Which of 12 crystals that contain manganese has an elastic constant C11 of 220.55 GPa, within 10.00 GPa? The elastic constant C11 is calculated for one candidate at a time, with SevenNet-l3i5 in SevenNet 0.13.0. Earlier calculations give the mean nearest-neighbour distance for each candidate, as shown below.

```
candidate	mean nearest-neighbour distance (Å)
ZrHfMn2Si2 (P-62m)	2.5332
Mn2Sb2O7 (Fd-3m)	2.0263
MnCoNi3Pt3 (P-4m2)	2.5823
TiMnPb2O6 (P4/mmm)	2.1214
Mn2Cu2BiAs (P4mm)	2.6780
Mn3Ni3SbP2 (P-6)	2.3469
ThMn2Ge2 (I4/mmm)	2.5778
MnCo9Pt2 (P-3m1)	2.5132
Mn4N (Pm-3m)	2.0267
Mn2CdS4 (spinel)	2.4719
Mn2NiTe4 (spinel)	2.5381
Mn2HgTe2Se (P3m1)	2.6713
```

Among crystals that contain manganese, a larger mean nearest-neighbour distance has mostly been found together with a lower elastic constant C11 in earlier results. The search makes use of this.

1. For Mn2HgTe2Se, taken first, the result is 58.12 GPa.
2. Too low. We move to a smaller mean nearest-neighbour distance and take Mn3Ni3SbP2, whose mean nearest-neighbour distance is 2.3469 Å. The result is 215.47 GPa.

This crystal is therefore the one that was sought, and the search ends here.